## Locating a target value of band gap among crystals that contain gallium

We sought, among 8 crystals that contain gallium, a crystal with a band gap of 2.9 eV, within 0.1 eV. The band gap was calculated for one candidate at a time with WC in FLEUR. The atomic positions and cell parameters used were those obtained from a previous LDA relaxation.

The mean atomic mass of each candidate is already known and is listed below.

| candidate | mean atomic mass (u) |
|---|---|
| GaAlSb2 (P-4m2) | 85.06 |
| ScGaIn2O6 (R3) | 44.03 |
| LiGaO2 (P6_3/mmc) | 27.17 |
| GaAlN2 (P-4m2) | 31.18 |
| GaAlP2 (P-4m2) | 39.66 |
| La2GaInO6 (R-3) | 55.84 |
| AlGaIn2O6 (R3) | 42.23 |
| GaAlAs2 (P-4m2) | 61.64 |

Earlier results for crystals that contain gallium show that those with a higher mean atomic mass mostly have a smaller band gap, and this trend was used to guide the choice of candidates.

Starting with GaAlSb2, the calculated band gap is 0.4 eV.

The value lies below the target. The next candidate, AlGaIn2O6, has a lower mean atomic mass of 42.23 u and yields 2.4 eV.

Joining the last two points by a straight line suggests a mean atomic mass of roughly 31.52 u. We therefore calculated GaAlN2 (31.18 u), the closest of those left, obtaining 2.9 eV.

This crystal is therefore the one sought, and the search ends here.